The task: find one of 13 crystals of three elements whose effective hole mass is 1.56 mₑ, within 0.08 mₑ. We calculate candidates one by one with r2SCAN in the unnamed code. For each candidate, earlier calculations provide the minimum direct gap. We list these values below.

```
candidate              minimum direct gap (eV)
Ga6As5P (P3m1)                           1.049
CdSn2O3 (C2/m)                           1.988
SrCaO2 (R-3m)                            4.124
Ga7BN8 (Pm)                              2.660
Sc4AlN5 (C2/m)                           1.711
ZnMoN2 (P6_3/mmc)                        1.733
HfSnO4 (Pmma)                            3.685
YB3O6 (Ibam)                             5.865
ThNiSn (half-Heusler)                    0.532
ZrGe2O6 (P-31m)                          4.309
Ba3Lu2O6 (I4/mmm)                        2.884
InAsO4 (Cmmm)                            0.775
ScAl5N6 (P3m1)                           3.434
```

Among crystals of three elements, a larger minimum direct gap mostly goes with a larger effective hole mass, as earlier results show. This guides our next pick.

Candidate one is Ga7BN8. The calculation gives 0.53 mₑ.

We need a higher value, so we move to a larger minimum direct gap. ZrGe2O6 has 4.309 eV and gives 1.92 mₑ.

We draw a straight line through the last two points. It predicts the target near a minimum direct gap of 3.882 eV. The closest remaining candidate is HfSnO4 (3.685 eV). Its result is 4.02 mₑ.

Against expectation, HfSnO4 takes us further from the target. Other factors besides the minimum direct gap matter. We keep searching. We need a lower value, so we move to a smaller minimum direct gap. Ba3Lu2O6 has 2.884 eV and gives 1.55 mₑ.

This is within the tolerance of the target, and the search stops after four runs.